## Locating the pressure at which SrTiO3 (cubic perovskite) attains a prescribed density

Calculations with r2SCAN in VASP are used to determine the pressure at which SrTiO3 (cubic perovskite) attains a density of 5.20 g/cm³, to within 0.02 g/cm³. The search is confined to the settings 0, 4, 8, 12 and 16 GPa, since these are the only ones at which a run can be made.

The first run, at 0 GPa, gives 5.08 g/cm³. It is known that pressure raises the density. With the current value too low, this fixes the side on which the search must continue, and the run with 8 GPa returned 5.28 g/cm³. A straight line through the last two runs reaches the target at about 4.8 GPa. The nearest available setting is 4 GPa, which gives 5.19 g/cm³. With this value inside the tolerance, the search comes to an end.